Using MACE 0.3.16 with MACE-MPA-0+D3(BJ), we change the share of Al replaced by In for AlSiCN (P3m1) until its transverse speed of sound lies within 0.10 km/s of 5.29 km/s. You can run the calculation at 0, 33.3, 66.7 and 100 %, but at no other setting.

The first run, at 66.7 %, gives 4.42 km/s. The result is below the target, and the direction to move is not yet known. A run at 0 % gives 6.40 km/s.

A linear estimate based on the last two runs gives about 37 %. The closest setting available is 33.3 %, with 5.24 km/s. That meets the target 5.29 km/s within the tolerance. Search complete after three runs.

The table lists all runs described above in the order in which they were made.

```
share replaced (%)  transverse speed of sound (km/s)
66.7                                            4.42
0                                               6.40
33.3                                            5.24
```